## Selection of a crystal with a target effective electron mass from crystals of three elements

Among 10 crystals of three elements, the one with an effective electron mass of 0.19 mₑ, within 0.03 mₑ, is sought. The effective electron mass is calculated with PBE+rVV10L in VASP for one candidate at a time. The geometries are those obtained from an earlier relaxation with PBE. Values of minimum direct gap from earlier calculations are given for each candidate in the following table.

```
candidate,structure,minimum direct gap (eV)
ZnAl2S4,spinel,2.5
Mg6SeS5,P3m1,2.6
ZnCdTe2,R3m,0.6
YAlO3,cubic perovskite,3.4
CaTi2O5,Pmmn,3.0
La2MgO4,I4/mmm,2.6
Ga5InP6,Cm,1.1
Zn6SeS5,P3m1,1.4
Na2PbO2,C2/c,1.9
HfSnS4,Imma,0.3
```

Among crystals of three elements, earlier results show that the effective electron mass is mostly larger where the minimum direct gap is larger. The candidates are chosen with this in mind.

The first candidate is Mg6SeS5, for which an effective electron mass of 0.24 mₑ is obtained.

The last result exceeds the target. A candidate with a smaller minimum direct gap is therefore calculated: ZnAl2S4 (2.5 eV), which yields 0.43 mₑ.

The calculation of ZnAl2S4 does not follow the rule of thumb, as the result moved away from the target. Other factors besides the minimum direct gap are thus involved, and the search continues. A smaller minimum direct gap is sought in the next candidate because the last result lies above the target. This leads to Na2PbO2, with 1.9 eV, which gives 0.78 mₑ.

The result for Na2PbO2 moved away from the target, contrary to the rule of thumb, which shows that the minimum direct gap is not the only factor. The search is continued. A smaller minimum direct gap is sought in the next candidate because the last result lies above the target. This leads to HfSnS4, with 0.3 eV, which gives 0.18 mₑ.

The target is thereby met within the tolerance, and this crystal is taken as the one looked for.